Which of 10 point defects in crystals that contain tin reaches a maximum gap near the Fermi level of 1.854 eV, within 0.090 eV, is settled by calculation. With r2SCAN in VASP, the candidates are treated one at a time.

For each candidate, the distance to the site's neighbours is already known from previous calculations, and the table below gathers them.

| candidate | crystal structure | defect | mean distance to neighbours (Å) |
|---|---|---|---|
| Cu2ZnSnSe4 | I-42m | Cl-doped, cell of 32 atoms | 2.618 |
| Si7Sn | I-42m | P-doped, cell of 32 atoms | 2.352 |
| MgGa2SnAs4 | I-42m | Tl-doped, cell of 32 atoms | 2.677 |
| Sr2HfSnO6 | I4/m | In-doped, cell of 40 atoms | 2.125 |
| SnS2 | – | O-doped, sheet, cell of 36 atoms | 2.158 |
| GeSn3O8 | Pmmm | Al-doped, cell of 24 atoms | 1.953 |
| GeSnTeS | R3m | P-doped, cell of 28 atoms | 2.466 |
| Hf2GeSnO8 | Immm | Ta-doped, cell of 36 atoms | 2.014 |
| HfNiSn | half-Heusler | Sb-doped, cell of 24 atoms | 2.610 |
| Al2CdSnO6 | P-3m1 | In-doped, cell of 40 atoms | 2.164 |

Within point defects in crystals that contain tin, earlier results show a larger distance to the site's neighbours mostly paired with a smaller maximum gap near the Fermi level, and this is what guides the choice here.

The first candidate is In-doped Sr2HfSnO6, whose maximum gap near the Fermi level comes out as 4.703 eV. This is too high, so the next candidate should have a larger distance to the site's neighbours: Tl-doped MgGa2SnAs4, with a distance to the site's neighbours of 2.677 Å. It gives 0.629 eV. Joining the last two results by a straight line, we expect the target at a distance to the site's neighbours of about 2.511 Å. Among those left, P-doped GeSnTeS (2.466 Å) is nearest and gives 0.305 eV. Contrary to the rule of thumb, P-doped GeSnTeS lies further from the target. Evidently the distance to the site's neighbours is not the whole story, and we continue. Since the value is too low, the next candidate is In-doped Al2CdSnO6, with a smaller distance to the site's neighbours of 2.164 Å. Its result is 0.241 eV. With In-doped Al2CdSnO6 the value moved the wrong way. The distance to the site's neighbours guides the search, but it does not decide everything, and we carry on. Since the value is too low, the next candidate is O-doped SnS2, with a smaller distance to the site's neighbours of 2.158 Å. Its result is 1.887 eV. With this, the crystal that matches the target of 1.854 eV has been found.